Goal: among 10 crystals that contain cadmium, one with a band gap of 0.95 eV, within 0.05 eV. I run PBE in PySCF on the candidates one after the other. All geometries come from an earlier relaxation with PBEsol.

Known beforehand for all candidates: the mean atomic mass, as follows.

| candidate | structure | mean atomic mass (u) |
|---|---|---|
| ZrCdO3 | R32 | 50.33 |
| CdHg2PbSe4 | P3m1 | 129.58 |
| CdZnS2 | R3m | 60.48 |
| CdAgSb | half-Heusler | 114.01 |
| Cd5Te3Se2 | I-4m2 | 110.28 |
| Cd5Se4S | R3m | 91.00 |
| Ba2CdAs2 | Cmc2_1 | 107.38 |
| ZnCdTe2 | P3m1 | 108.25 |
| CaCd2P2 | P-3m1 | 65.37 |
| CdPbTe2 | P4/mmm | 143.70 |

Among crystals that contain cadmium, a higher mean atomic mass has mostly gone with a smaller band gap in earlier results, so I let that guide the choice.

Candidate 1 is CdPbTe2. Result: 0.00 eV. Too low. I moved to Ba2CdAs2, whose mean atomic mass is lower (107.38 u), and got 0.51 eV. The linear estimate from the last two results is a mean atomic mass of about 76.05 u. The closest remaining candidate is CaCd2P2, at 65.37 u, which gives 0.98 eV. Good enough: this crystal meets the target, and it took three runs.